A crystal with a set volume per atom among crystals that contain tantalum

Search among 13 crystals that contain tantalum for a volume per atom of 16.97 Å³ within 0.30 Å³, calculating one candidate at a time with PBE in GPAW. Mean atomic mass is known for all candidates and listed here:

```
candidate,mean atomic mass (u)
TiTaW2 (Pmmm),149
Ta6GaGe (Pm-3),154
TaRu11 (R32),108
TaMo (Cmmm),138
TiTaNbIr9 (P4mm),171
TaSi5C6 (P3m1),33
TaFe (CsCl type),118
TaW (P2/m),182
TaAlO4 (P-4m2),45
Zr3TaC4 (Pm-3m),63
Ta2WSi6 (C222),79
TaNbN2 (Pm),75
Ta3S4 (C2/m),96
```

In earlier results for crystals that contain tantalum, the volume per atom is mostly larger when the mean atomic mass is higher. This is used to pick candidates.

1. Start with TiTaNbIr9. Its volume per atom is 14.87 Å³.
2. The value lies below the target, and a candidate with a higher mean atomic mass is taken: TaW (182 u), which gives 17.06 Å³.

This crystal lies within tolerance of the target, and the search is complete.